Looking through crystals of space group P31m for a suitable Debye temperature

There are 12 crystals of space group P31m to choose from, and the one wanted has a Debye temperature of 573.86 K, to within 30.00 K. Its Debye temperature is found by calculations with PET-OMat-S in UPET, done for one candidate after another. The volume per atom of each candidate is already known from earlier calculations and is listed in the table below.

| candidate | volume per atom (Å³) |
|---|---|
| TaNb2Cr3N6 | 12.0 |
| Al5GaN6 | 10.8 |
| ZnHg8Te6S3 | 32.7 |
| In6AsN5 | 17.8 |
| AlIn5N6 | 15.0 |
| Hg3SeS2 | 28.3 |
| Ni2Cu3PtIr3 | 13.2 |
| B6As2PN3 | 9.5 |
| Si5Ge4Sn3 | 25.3 |
| Cd6Te2SeS3 | 30.0 |
| Ta3Nb2VN6 | 11.3 |
| Sc3Al2InN6 | 13.3 |

For crystals of space group P31m, previous calculations suggest that a larger volume per atom usually goes together with a smaller value of the Debye temperature. The search made use of this trend.

1. ZnHg8Te6S3 is calculated first, with a result of 146.32 K.
2. Since the result is below the target, a crystal with a smaller volume per atom is chosen next. This is In6AsN5, whose volume per atom is 17.8 Å³, and it gives 336.24 K.
3. The value is too low. The next choice is therefore B6As2PN3, which has a smaller volume per atom of 9.5 Å³, and its result is 820.64 K.
4. A linear estimate points to a volume per atom of about 13.7 Å³. Among the remaining crystals, Sc3Al2InN6 is closest (13.3 Å³). For it, 548.51 K is found.

With this value inside the tolerance, this crystal is the one that was looked for.